Candidates are calculated one after another until one has a surface energy of 0.9 J/m², within 0.1 J/m². The pool holds 13 films with (11-20) faces. The method is SevenNet-l3i5 in SevenNet. Each candidate has a mean nearest-neighbour distance from earlier calculations. These values are collected in the table.

| candidate | crystal structure | film | mean nearest-neighbour distance (Å) |
|---|---|---|---|
| GaN(11-20) | wurtzite | 8.0 Å | 1.92 |
| Ti3NbAl2C2(11-20) | P3m1 | 4.6 Å | 2.22 |
| ZrWC(11-20) | P3m1 | 4.7 Å | 2.12 |
| Zn2CdSe2S(11-20) | P3m1 | 10.1 Å | 2.42 |
| BaSrHgAs2(11-20) | P3m1 | 6.9 Å | 2.91 |
| GaAlAs2(11-20) | R3m | 4.0 Å | 2.43 |
| In5BiSb4(11-20) | R3m | 7.0 Å | 2.87 |
| Pd2TeSe(11-20) | P-6m2 | 4.1 Å | 2.55 |
| Na3LiS4(11-20) | P-6m2 | 4.3 Å | 2.40 |
| ScAlMgO4(11-20) | R3m | 8.1 Å | 1.91 |
| AlAg(11-20) | WC type | 8.8 Å | 2.68 |
| VGaC2(11-20) | P3m1 | 8.4 Å | 1.88 |
| GaCuO2(11-20) | P6_3/mmc | 4.5 Å | 1.85 |

This search draws on earlier results for films with (11-20) faces. In those, the surface energy was mostly lower when the mean nearest-neighbour distance was larger. The next candidate is chosen accordingly.

The first candidate is GaN(11-20). Its surface energy comes out as 1.6 J/m².

This is above the target. The next candidate should have a larger mean nearest-neighbour distance. The choice is Ti3NbAl2C2(11-20) (2.22 Å), which gives 2.3 J/m².

The result for Ti3NbAl2C2(11-20) moved away from the target. This runs against the rule of thumb. So the mean nearest-neighbour distance is not all that counts. The search goes on. Since the value is too high, we choose In5BiSb4(11-20), with a larger mean nearest-neighbour distance of 2.87 Å. The calculation gives 0.3 J/m².

If the last two results are joined by a straight line, the target corresponds to a mean nearest-neighbour distance of roughly 2.68 Å. Among those not yet calculated, AlAg(11-20) (2.68 Å) is nearest, and the result is 0.9 J/m².

The candidate AlAg(11-20) meets the target with 0.9 J/m². The search took four runs.